### Selecting from crystals that contain magnesium on the basis of band gap

Among 12 crystals that contain magnesium, we seek one with a band gap of 1.7 eV to within 0.2 eV, calculating the band gap with MS2 in VASP 6.6.1 for one candidate at a time. The calculations employ structures relaxed in advance with r2SCAN. Known values of the mean atomic mass for all candidates are summarised as follows.

| candidate | structure | mean atomic mass (u) |
|---|---|---|
| MgSO4 | Cmcm | 20 |
| Mg2SeS | P3m1 | 40 |
| MgGeSbAs | I2_12_12_1 | 73 |
| MgAl2Se4 | I-42m | 56 |
| MgIn2Se4 | I-42m | 81 |
| MgGa2Se4 | I-42m | 69 |
| Mg4SiGeO8 | P3m1 | 23 |
| Mg4TiSiO8 | P3m1 | 22 |
| Mg5Zn2Se7 | Immm | 58 |
| Mg4Te3Se | P-4m2 | 70 |
| MgHgGePbAs4 | I-4 | 101 |
| Mg6ZnO7 | R-3m | 23 |

Previous results for crystals that contain magnesium reveal an inverse correlation: those with a higher mean atomic mass mostly exhibit a smaller band gap. This informs the order of evaluation. The search starts with Mg2SeS, yielding 3.4 eV. Since the result lies above the target, the next candidate should have a higher mean atomic mass. The choice is MgGa2Se4 (69 u), giving 1.7 eV. The target is reproduced within the tolerance, and this crystal is accordingly selected.